# Finding the biaxial strain in the (001) plane that gives GaIn2As2P (Cm) a chosen volume per atom

The question here is at which biaxial strain in the (001) plane the volume per atom of GaIn2As2P (Cm) reaches 25.09 Å³, within 0.06 Å³. We answer it with LDA calculations in CP2K. The settings we can run are -2, -1, 0, +1 and +2 %, and those are the only ones available to us.

At 0 %, our first calculation comes out at 24.80 Å³. Here the physics tells us where to go: stretching a crystal usually gives it more volume. Our value is too low, so we step to +2 % and get 25.36 Å³. If we draw a straight line through the last two points, it hits the target near +1.0 %. So we run at +1 %, the closest available setting, and get 25.08 Å³. This result is close enough to the target of 25.09 Å³, which ends the search.